### A search over the pressure for a target lattice parameter a of Si2PbC3 (P3m1)

The question is this. At which pressure does the lattice parameter a of Si2PbC3 (P3m1) reach 3.2744 Å, within 0.0020 Å? Calculations with PBEsol in GPAW will answer it. The choice of setting is limited. A run can be made at 0, 1.5, 3 and 6 GPa only.

At 0 GPa, the starting point, the value is 3.2845 Å. The current value is too high. We recall that pressure usually shortens the lattice parameters. This points to 1.5 GPa as the next setting, and the calculation gives 3.2742 Å. This lies within the tolerance of the target, so the search ends. If we interpolate between the runs, exactly 3.2744 Å corresponds to about 1.47 GPa.